Finding the strain along [0001] under uniaxial stress that gives SnP3 (R-3m) its target volume per atom

For SnP3 (R-3m), we are looking for the strain along [0001] under uniaxial stress that gives a volume per atom of 21.83 Å³ within 0.03 Å³. Each run is a PBE calculation in the unnamed code. Runs are only possible at 0, +1.5, +3 and +4.5 %.

At 0 %, the starting point, the result is 21.63 Å³. Our current value is too low, and stretching a crystal usually gives it more volume. That tells us which side to search, so the next setting was +3 %, giving 22.01 Å³. A straight line through the last two runs reaches the target at about +1.6 %. The nearest setting we can use is +1.5 %, which gives 21.82 Å³. That result falls inside the tolerance, which completes the search.